**Matching the volume per atom of Al2O3 (R-3c) to a goal through the share of Al replaced by Y**

The question here is at which share of Al replaced by Y the volume per atom of Al2O3 (R-3c) reaches 12.318 Å³, within 0.300 Å³. We answer it with PBEsol calculations in Quantum ESPRESSO 7.5. The available settings are limited to 0, 25, 50, 75 and 100 %.

The first calculation is done at 50 %. It comes out at 10.070 Å³.

The result falls short of the target, but one point alone gives no direction. A second run at 75 % yields 12.484 Å³.

That is within the tolerance, so the search ends here.